Setting the density of ScTaGe2O6 (Fm-3m) by adjusting the pressure

I search for the pressure at which the density of ScTaGe2O6 (Fm-3m) comes to 5.943 g/cm³, accepting a deviation of 0.010 g/cm³. Each run is a PBE calculation in VASP 6.6.1. For the calculations, I am limited to 0, 1.5, 3 and 4.5 GPa.

My first calculation is at 0 GPa, and the result is 5.920 g/cm³. So far the value is too low. From physics, pressure raises the density. I therefore continue with 3 GPa, and the result is 6.027 g/cm³. I choose 1.5 GPa, which lies between 0 GPa and 3 GPa, because the target lies between their results. This gives 5.975 g/cm³. The target of 5.943 g/cm³ lies between the results for 0 GPa and 1.5 GPa, which are neighbouring settings, but neither result is within the tolerance. The closest is 0 GPa, with 5.920 g/cm³. A straight line between the two results reaches the target at about 0.6 GPa.